At which pressure does Mo5SiB2 (I4/mcm) reach a lattice parameter c of 10.98 Å, within 0.01 Å? This is determined by calculations with PBEsol in GPAW 26.7.0. The data set contains runs at 0, 2.5, 5, 7.5 and 10 GPa and at no other settings.

The search starts at 0 GPa, which gives 11.01 Å.

Value so far: too high. Physically, pressure usually shortens the lattice parameters. The search therefore moves to 5 GPa, with the result 10.94 Å.

The last two runs, joined by a straight line, give an estimate of 2.1 GPa. At 2.5 GPa, the nearest setting available, the result is 10.98 Å.

That lies within the tolerance, so no further runs are made.